Using rVV10 in the unnamed plane-wave code, we calculate the effective hole mass of 13 crystals of space group P3m1 one after the other until one reaches 1.341 mₑ within 0.040 mₑ.

Previous calculations provide the minimum direct gap of all candidates, and the following table summarizes them.

```json
[
  {"candidate": "ScGe2SbS5", "minimum direct gap (eV)": 0.887},
  {"candidate": "ZnPbSe2", "minimum direct gap (eV)": 1.164},
  {"candidate": "HgPbS2", "minimum direct gap (eV)": 0.742},
  {"candidate": "Mo2TeSeS2", "minimum direct gap (eV)": 1.073},
  {"candidate": "Sc3GeSbSe7", "minimum direct gap (eV)": 0.903},
  {"candidate": "Ga2GeSb2S7", "minimum direct gap (eV)": 0.620},
  {"candidate": "GeBi2Sb2S7", "minimum direct gap (eV)": 0.465},
  {"candidate": "Ga3InS4", "minimum direct gap (eV)": 0.788},
  {"candidate": "SnPBr", "minimum direct gap (eV)": 0.957},
  {"candidate": "InGeBi3Se7", "minimum direct gap (eV)": 0.389},
  {"candidate": "MgHfGe2O5", "minimum direct gap (eV)": 1.030},
  {"candidate": "GeBi3SbTe7", "minimum direct gap (eV)": 0.318},
  {"candidate": "PTeI", "minimum direct gap (eV)": 0.769}
]
```

Earlier calculations on crystals of space group P3m1 reveal a trend: the crystals with a larger minimum direct gap mostly show a larger effective hole mass as well. The search follows this trend. The search starts with InGeBi3Se7. Its effective hole mass is 0.384 mₑ. This result is too low, so we turn to a crystal with a larger minimum direct gap: Ga2GeSb2S7, whose minimum direct gap is 0.620 eV. It gives 0.575 mₑ. The value lies below the target. We therefore choose PTeI, with a larger minimum direct gap of 0.769 eV, and obtain 0.350 mₑ. Against the rule of thumb, the result for PTeI moves away from the target. The minimum direct gap is thus only part of the picture, and we go on. Since the result falls short of the target, the next candidate has a larger minimum direct gap. We take MgHfGe2O5 (1.030 eV) and find 4.433 mₑ. Drawing a straight line through the two latest results, we expect the target at a minimum direct gap of roughly 0.832 eV. Ga3InS4, with 0.788 eV, lies nearest among the rest. It yields 0.282 mₑ. A straight line through the last two results puts the target at a minimum direct gap of about 0.850 eV. Among the remaining candidates, ScGe2SbS5 comes nearest (0.887 eV), and it gives 1.326 mₑ. This crystal matches the target 1.341 mₑ and ends the search after six runs.